NiCu (P4/mmm): adjusting the strain along [110] under uniaxial stress to obtain a set uniaxial stress

The question was at which strain along [110] under uniaxial stress NiCu (P4/mmm) would have a uniaxial stress of -1.1 GPa, to within 0.1 GPa. Calculations with LDA in GPAW 26.7.0 were used to answer it. For this question, the available settings were -1, -0.5, +0.5 and +1 %, and each run used one of these values.

The first run, at +0.5 %, gave 0.6 GPa. At this point the value was too high. From physics, more stretching needs more tensile stress. Following this, -1 % was run next and gave -1.1 GPa. This was within the tolerance of the target, so the search ended.